**Identification of a crystal with a specified electron affinity among films with (100) faces**

Which of 10 films with (100) faces has an electron affinity of 2.7 eV, within 0.1 eV? Candidates were calculated one at a time using HSE06@PBE in GPAW 26.7.0. Structural relaxation had been done separately, with r2SCAN.

The table below records the band gap of each candidate, as obtained in earlier calculations.

```
candidate      crystal structure   film  band gap (eV)
AlGa4P5(100)                Imm2  7.8 Å            2.0
SnO2(100)                   Pbcn  9.5 Å            2.7
AlInP2(100)                P-4m2  6.0 Å            1.1
InCl(100)                   Cmcm  4.3 Å            3.3
MgZn2Te3(100)               Imm2  8.7 Å            2.9
Al2B3As5(100)                 C2  8.2 Å            1.2
YOF(100)                  P4/nmm  9.5 Å            5.1
HfO2(100)               P4_2/nmc  3.5 Å            5.7
BaH2(100)                   Pnma  9.9 Å            3.8
Ga3Sb2P(100)                Imm2  8.3 Å            1.4
```

Among films with (100) faces, earlier data showed band gap and electron affinity mostly moving in opposite directions: a larger band gap usually meant a smaller electron affinity. Candidates were picked accordingly. Run one was done for Al2B3As5(100) and gave 3.6 eV. To bring the value down, a larger band gap was needed. AlGa4P5(100), at 2.0 eV, was calculated and returned 3.9 eV. AlGa4P5(100) did not follow the rule of thumb: its result moved away from the target. The band gap alone was therefore not decisive, and further candidates were calculated. With the result too high, the search moved to a larger band gap: MgZn2Te3(100) (2.9 eV), which gave 3.0 eV. A straight line through the last two results put the target at a band gap of about 3.2 eV. Of the remaining candidates, InCl(100) came nearest (3.3 eV) and gave 2.7 eV. The result met the target of 2.7 eV within the tolerance, so this was the crystal being sought.